Using PBE in GPAW 26.7.0, we look for the pressure at which MgZnTe2 (R3m) has a band gap of 1.523 eV, give or take 0.009 eV. The relaxation of the structures was carried out with PBEsol, before the calculations reported here. Only the settings 0, 0.5, 1 and 1.5 GPa can be used for runs.

A first run at 0 GPa yields 1.419 eV. With the first result too low and the first setting already at the edge of the range, there is only one direction left to search. Running 0.5 GPa next gives 1.459 eV. A straight line through the last two runs reaches the target at about 1.30 GPa. The nearest setting available is 1.5 GPa, which gives 1.540 eV. Since the results at 0.5 GPa and 1.5 GPa bracket the target, we try 1 GPa, which lies between them, and get 1.497 eV. The workflow stops here and reports that no setting reaches the target. The target of 1.523 eV lies between the results of the adjacent settings 1 GPa and 1.5 GPa, and neither is within the tolerance. Of the two, 1.5 GPa is closer, giving 1.540 eV. A linear estimate between them suggests about 1.30 GPa.

The following table gives each run from the steps above, in the order in which they were made.

| pressure (GPa) | band gap (eV) |
|---|---|
| 0 | 1.419 |
| 0.5 | 1.459 |
| 1.5 | 1.540 |
| 1 | 1.497 |